**Finding a crystal with a chosen net spin moment per atom among crystals of three elements**

Among 12 crystals of three elements, we search for one with a net spin moment per atom of 0.521 μB within 0.050 μB, calculating each candidate separately with r2SCAN in VASP 6.6.1. The calculations used crystal structures that had been relaxed beforehand with PBEsol.

The density of states near the Fermi level of each candidate is known from earlier calculations and is listed in the table below.

```
candidate  structure  DOS within 0.2 eV of the Fermi level (states/eV per atom)
Mn2Ni5Pt        Pmmm                                                       0.51
TiFeO3           R-3                                                       0.18
TaMnB4           R3m                                                       0.25
VNiAs2        Pmn2_1                                                       0.36
Fe2SbBr         R-3m                                                       1.06
Co2AuSn        P-6m2                                                       0.55
Fe6CoPt       P4/mmm                                                       0.41
FeHSe2          Cmcm                                                       0.36
Al3CoPt4        P3m1                                                       0.40
AlFe2B2         Cmmm                                                       0.17
CoNiRu          Pmm2                                                       1.02
Zr2CrN      P6_3/mmc                                                       0.49
```

The next candidate was chosen using a trend from earlier results for crystals of three elements: a higher density of states near the Fermi level mostly goes with a larger net spin moment per atom.

The first candidate is VNiAs2, and its net spin moment per atom comes out as 0.265 μB. Because this is too low, we move to a higher density of states near the Fermi level and calculate Zr2CrN, whose density of states near the Fermi level is 0.49 states/eV per atom. This gives 0.554 μB. The result matches the target of 0.521 μB within the tolerance, so this crystal is the one sought.